# Determination of the biaxial strain in the (100) plane at which SnO2 (rutile) attains a specified density

The biaxial strain in the (100) plane at which the density of SnO2 (rutile) reaches 6.689 g/cm³, within 0.005 g/cm³, is sought. It is determined by calculations with PET-OMat-S+D3(BJ) in UPET 0.3.1. Runs are limited to the following settings: -0.75, 0, +0.75 and +1.5 %.

The first run, at 0 %, gives 6.716 g/cm³. So far the value is too high. It is known that stretching a crystal usually lowers its density, and the search is therefore moved to +0.75 %, where 6.686 g/cm³ results. The target of 6.689 g/cm³ is thus reached within the tolerance, and the search ends here. From interpolation between the runs, about +0.675 % is estimated for exactly 6.689 g/cm³.